This search looks for the strain along [1-100] under uniaxial stress at which ZrHfN2 (P-6m2) has a volume per atom of 12.06 Å³, within 0.01 Å³. Each run uses LAK in VASP. Runs are available only at -0.5, 0, +0.5 and +1 %.

Run one is at 0 % and gives 12.09 Å³.
So far the result is too high. Because stretching a crystal usually gives it more volume, the search moved to -0.5 %. That run gave 12.06 Å³.
No further runs are needed. The tolerance is met.